### Tuning K2SeBr6 (Fm-3m) to a target mean nearest-neighbour distance by way of the pressure

For K2SeBr6 (Fm-3m), the pressure is varied until the mean nearest-neighbour distance is 2.764 Å within 0.003 Å. Each run is an r2SCAN calculation in VASP. We can run at 0, 1, 2 and 3 GPa, nothing in between.

At 0 GPa the result is 2.829 Å. Next run: 1 GPa, chosen because the value is too high and pressure usually brings the atoms closer together. It gives 2.804 Å. By a straight line through the last two points, the target lies at about 2.6 GPa. The run at 3 GPa, the closest setting available, gives 2.766 Å. The search ends with this run, as the result lies within the tolerance.

Runs described so far, listed in the order made:

| pressure (GPa) | mean nearest-neighbour distance (Å) |
|---|---|
| 0 | 2.829 |
| 1 | 2.804 |
| 3 | 2.766 |